Among 12 crystals that contain aluminium, which one reaches a density of 6.3 g/cm³, to within 0.1 g/cm³? Candidates are calculated one by one with PBE in VASP.

Here is the mean atomic mass of each candidate, known beforehand.

| candidate | structure | mean atomic mass (u) |
|---|---|---|
| AlGa2InAs2N2 | Pm | 57.39 |
| YAl8Au4 | I4/mmm | 84.05 |
| YScAl2N4 | P3m1 | 30.48 |
| Al3GaIn2N6 | P3m1 | 38.70 |
| Ti7Al4Ru3 | P4mm | 53.30 |
| Al3RuW | I4mm | 73.17 |
| Zr4AlN3 | P6_3/mmc | 54.24 |
| Al8Bi4AsP3 | R3m | 76.23 |
| MgZrAl2O6 | R32 | 26.55 |
| AlIn4As5 | R3m | 86.09 |
| Al5In3Au4 | P-42m | 105.60 |
| AlIn3Sb3N | Pmm2 | 93.84 |

Among crystals that contain aluminium, the mean atomic mass and the density have mostly risen together in earlier results: where the mean atomic mass is higher, the density is usually higher. The search uses this as a guide.

Al3GaIn2N6 is calculated first and gives 5.1 g/cm³. The value falls short, so I move to Zr4AlN3, where the mean atomic mass is higher (54.24 u). It gives 6.3 g/cm³. This is the crystal that was looked for, so the search ends here.